Calculations with PET-OMat-S in UPET were used to find at which strain along [110] under uniaxial stress the uniaxial stress of FeAu7 (Fm-3m) came to 0.489 GPa, within 0.050 GPa. Only the settings -2, -1, +1 and +2 % were open to calculation.

The first run, at +1 %, gave 0.218 GPa. The value so far was too low. Since more stretching needs more tensile stress, the next run used +2 %, which gave 0.511 GPa. This met the tolerance, and the search stopped after two runs.